Target: a minimum optical phonon frequency of 61.9 cm⁻¹ within 2.0 cm⁻¹, among 12 crystals that contain tellurium. Each candidate is calculated in turn with Stillinger-Weber in LAMMPS 22 Jul 2025. Below are the bulk moduli of all candidates, as calculated earlier.

| candidate | structure | bulk modulus (GPa) |
|---|---|---|
| Zn6Te3Se2S | Pm | 79.48 |
| Zn5Te2SeS2 | R3m | 95.53 |
| Cd6TeSe3S2 | Pm | 53.59 |
| Zn3TeSeS | Imm2 | 86.34 |
| HgZnTe2 | R3m | 47.99 |
| Hg4Te3Se | P-4m2 | 44.39 |
| Cd4Hg2TeSe5 | P3m1 | 50.03 |
| Zn2Cd3TeSe4 | Cm | 57.93 |
| Cd2Hg3Te3Se2 | Cm | 45.89 |
| Cd4TeS3 | P-4m2 | 55.80 |
| Hg4Te3Se | P3m1 | 44.37 |
| Zn2HgTe3 | I-4m2 | 48.35 |

For crystals that contain tellurium, earlier results link a higher bulk modulus mostly to a higher minimum optical phonon frequency. The choice of candidates follows this.

The first candidate, Cd4Hg2TeSe5, gives 27.2 cm⁻¹. Since the target is undershot, the next candidate is Zn6Te3Se2S, whose bulk modulus is higher at 79.48 GPa, and it returns 62.5 cm⁻¹. Done after two runs: Zn6Te3Se2S reaches 62.5 cm⁻¹.